This search aims to find the biaxial strain in its plane at which CdI2 (single layer) attains a film height of 3.31 Å, to within 0.01 Å, using PBEsol calculations in GPAW 26.7.0. Because the runs could be performed only at -3, -1.5, 0, +1.5 and +3 %, the search for the wanted value is restricted to these settings.

The search opens with a run at +3 %, which gives 3.29 Å. With the first run at a limit of the range and its value too low, the search could move in one direction only. It turned next to +1.5 %, and the result was 3.35 Å. Between +1.5 % and +3 %, two neighbouring settings, the result crosses 3.31 Å, but neither value is close enough to count. The best available is +3 %, which gives 3.29 Å. Interpolating linearly between the two suggests that the target would be met at about +2.5 %.